**Dependence of the volume per atom of LuCrO3 (Pnma) on the biaxial strain in the (001) plane**

The aim is to find the biaxial strain in the (001) plane at which the volume per atom of LuCrO3 (Pnma) reaches 10.570 Å³, within 0.020 Å³. Calculations with PBEsol in the unnamed plane-wave code are used to answer this. Calculations are available only at the settings 0, +1, +2 and +3 %.

The first run, at 0 %, gives 10.450 Å³. It is established that stretching a crystal usually gives it more volume. Since the value so far is too low, the search moved to +2 %, where the calculation gave 10.667 Å³. From the last two runs, a linear estimate puts the target at roughly +1.1 %. At +1 %, the nearest setting available, the result is 10.559 Å³. Since this value is within the tolerance of the target value, no further runs are needed.